**Search over shear strain between [0001] and [1-100] for a chosen band gap of Ga7AsP6 (R3m)**

I want to know at which shear strain between [0001] and [1-100] the band gap of Ga7AsP6 (R3m) reaches 0.898 eV, within 0.030 eV. I answer this with PBE calculations in CP2K 2026.2. The available runs cover 0, +2.25, +4.5 and +6.75 % and nothing in between.

Starting at 0 %, I obtain 1.112 eV. My first run used a setting at one end of the available range, and the value came out too high. That left only the settings on one side. I ran +2.25 % next, and it gave 1.095 eV.

The value moved toward the target but not enough, so I try +6.75 %, further along. It gives 0.810 eV. The linear estimate from the last two points is +5.4 %. I take +4.5 % as the nearest available setting. It gives 0.984 eV. I found no setting that works. +4.5 % and +6.75 % are neighbouring settings, and the target of 0.898 eV lies between their results, but neither result is within the tolerance. The closer one is +4.5 %, at 0.984 eV. A straight line between the two results reaches the target at about +5.6 %.